I ask at which pressure the lattice parameter c of Th2BiN2 (I4/mmm) reaches 14.016 Å, within 0.020 Å, and answer it with SCAN calculations in VASP. I can only run calculations at the following settings: 0, 1, 2 and 4 GPa.

The first run, at 4 GPa, gives 13.667 Å. With the value too low at this point, I use the fact that pressure usually shortens the lattice parameters. Accordingly I run 2 GPa next, which gives 13.858 Å. A straight line through the last two runs reaches the target at about 0.3 GPa. The nearest setting available is 0 GPa, which gives 14.063 Å. Since 0 GPa and 2 GPa bracket the target, I try 1 GPa, which lies between them, and get 13.957 Å. I end the search without a match. Between 0 GPa and 1 GPa, two neighbouring settings, the result passes 14.016 Å, yet both fall outside the tolerance. Of the two, 0 GPa comes closest with 14.063 Å. Interpolating linearly, I place the target at about 0.4 GPa.